This search covers 11 crystals that contain lutetium. The goal is a mean nearest-neighbour distance of 2.7276 Å, within 0.0300 Å. Candidates are calculated one at a time with rev-vdW-DF2 in VASP 6.6.1.

The table below lists the candidates with their known mean atomic mass.

```
candidate   structure  mean atomic mass (u)
Lu2Au2GeSn       P3m1                155.87
LuAuGe         P6_3mc                148.19
Lu2O3            C2/m                 79.59
LuCu2Si2       I4/mmm                 71.65
Lu2Ge2Te5       P-3m1                125.91
Lu2Ge2O5        P-3m1                 63.91
LuAuSn         P6_3mc                163.55
LuMg        CsCl type                 99.64
Lu2S3            Pnma                 89.22
LuTlPI            R3m                134.31
LuAl2InO6      P4/mmm                 43.97
```

For crystals that contain lutetium, earlier results link two properties. A higher mean atomic mass mostly comes with a larger mean nearest-neighbour distance. We pick candidates with this in mind.

First comes Lu2Au2GeSn. The calculated mean nearest-neighbour distance is 2.7881 Å. The last result is too high. We therefore try LuAuGe, whose mean atomic mass of 148.19 u is lower. This gives 2.7336 Å. The tolerance is met. We have found the crystal we were looking for.